Finding the biaxial strain in the (100) plane at which MgZn2O3 (Cm) reaches a target minimum direct gap

Here the biaxial strain in the (100) plane is varied until the minimum direct gap of MgZn2O3 (Cm) comes to 1.846 eV, allowing 0.010 eV either way. Each run is an r2SCAN calculation in VASP. The set of settings is fixed at 0, +1.2, +2.4 and +3.6 %, and runs outside that set are not possible.

Starting at 0 %, the calculation gives 1.964 eV. At an end of the range, the first value was too high. There is nothing further out to try, so the search steps inward to +2.4 %, where the value is 1.843 eV. That is within tolerance of the target, so the search stops here. Exactly 1.846 eV would lie at about +2.34 %, judging by interpolation between the runs.